At which pressure does the change in volume per atom of Zr2TiGeO8 (Cm) reach −4.1 %, within 0.5 %? Calculations with r2SCAN in VASP answer this. Calculations can only be carried out at the following settings: 5, 10, 15 and 20 GPa.

We start at 15 GPa. The result is −8.0 %.

Too low so far. To learn which way the value moves, we make a second run at 5 GPa, which gives −3.0 %.

The target lies between the results at 5 GPa and 15 GPa, so the next run is at 10 GPa, between the two. It gives −5.6 %.

The closest result is the one for 5 GPa, at −3.0 %, but it is still outside the tolerance. The target of −4.1 % lies between the results for the neighbouring settings 5 GPa and 10 GPa, and a straight line between those two results reaches it at about 7.1 GPa.

The runs described so far are summarised in the following table, in the order they were made.

```
pressure (GPa)  change in volume (%)
15                              −8.0
5                               −3.0
10                              −5.6
```